It is to be determined at which biaxial strain in the (001) plane a density of 10.04 g/cm³ ± 0.01 g/cm³ is obtained for InPd (CsCl type). PBE calculations are run in Quantum ESPRESSO 7.5 for this. Only the settings 0, +1, +2 and +3 % can be used for the runs.

The search is started at 0 %, where 10.22 g/cm³ results. It is known that stretching a crystal usually lowers its density. With the current value too high, the search was therefore moved to +1 %, which gave 10.17 g/cm³. The linear estimate from the last two runs is about +3.6 %. At +3 %, the closest setting available, 10.04 g/cm³ is obtained. With this, the target of 10.04 g/cm³ is met within the tolerance, and the search is ended.

The table below lists every run described above, in the order in which it was performed.

| strain (%) | density (g/cm³) |
|---|---|
| 0 | 10.22 |
| 1 | 10.17 |
| 3 | 10.04 |